MgZnCd2Te4 (I-4): density against share of Te replaced by S

Aim: find the share of Te replaced by S at which MgZnCd2Te4 (I-4) has a density of 4.87 g/cm³, within 0.06 g/cm³, using PBEsol in VASP 6.6.1. We can run at 0, 25, 50, 75 and 100 % only.

Starting at 25 % gives 5.11 g/cm³.

This is above the target. With a single run the direction is unclear, so 75 % is tried next: 4.50 g/cm³.

The linear estimate from the last two runs is about 45 %, so the next run is at 50 %, the nearest setting: 4.86 g/cm³.

This meets the target of 4.87 g/cm³ within tolerance, and no further runs are needed.

All runs described above, in the order they were made:

| share replaced (%) | density (g/cm³) |
|---|---|
| 25 | 5.11 |
| 75 | 4.50 |
| 50 | 4.86 |